The task was to find the biaxial strain in the (001) plane that brought the density of Si2GeC (Cm) to 3.83 g/cm³, within 0.01 g/cm³. Each run was a PET-OMat-S calculation done in UPET. We could only run calculations at -1.5, -0.75, 0, +0.75 and +1.5 %, so we limited the search to these settings.

At 0 %, the first calculation gave 3.80 g/cm³. We were too low at this stage. Since stretching a crystal usually lowers its density, we moved to −1.5 %, on the side that should correct this. That run gave 3.87 g/cm³. Using a linear estimate from the last two runs, we expected the target at about −0.64 %. The run at −0.75 %, the nearest available setting, gave 3.83 g/cm³. That was close enough, and the search ended here.